Selecting among crystals that contain strontium by minimum direct gap

This section follows a search through 11 crystals that contain strontium for a minimum direct gap of 3.865 eV, with a tolerance of 0.100 eV, where each candidate was calculated in turn with r2SCAN+D3(BJ) in the unnamed code.

The table below lists the formation energy of each candidate, as known from earlier calculations.

```json
[
  {"candidate": "SrO (P6_3/mmc)", "formation energy (eV/atom)": -2.947},
  {"candidate": "SrCa2F6 (I4/mmm)", "formation energy (eV/atom)": -4.269},
  {"candidate": "Sr3LiNbO6 (R-3c)", "formation energy (eV/atom)": -3.063},
  {"candidate": "SrZrSO2 (P4/mmm)", "formation energy (eV/atom)": -3.016},
  {"candidate": "Sr2MgMoO6 (I4/m)", "formation energy (eV/atom)": -2.949},
  {"candidate": "SrO (rock salt)", "formation energy (eV/atom)": -3.051},
  {"candidate": "SrAgBiSe3 (P2_1/m)", "formation energy (eV/atom)": -0.991},
  {"candidate": "SrZrTeO2 (P4/mmm)", "formation energy (eV/atom)": -2.446},
  {"candidate": "Sr2CaMoO6 (I4/m)", "formation energy (eV/atom)": -2.965},
  {"candidate": "SrZrSeO2 (P4/mmm)", "formation energy (eV/atom)": -2.835},
  {"candidate": "Sr6GaN5 (P6_3/mcm)", "formation energy (eV/atom)": -0.827}
]
```

The choice of candidates was guided by a trend seen earlier for crystals that contain strontium: where the formation energy is higher, the minimum direct gap is mostly smaller.

The first candidate is Sr6GaN5, whose minimum direct gap comes out as 0.500 eV. Since the result lies below the target, the next candidate has a lower formation energy. It is SrZrTeO2, at -2.446 eV/atom, and it gives 2.320 eV. The value is too low, which points to a crystal with a lower formation energy, and Sr3LiNbO6, whose formation energy is -3.063 eV/atom, yields 3.864 eV. The value is close enough to 3.865 eV to identify this crystal as the one sought, after three runs.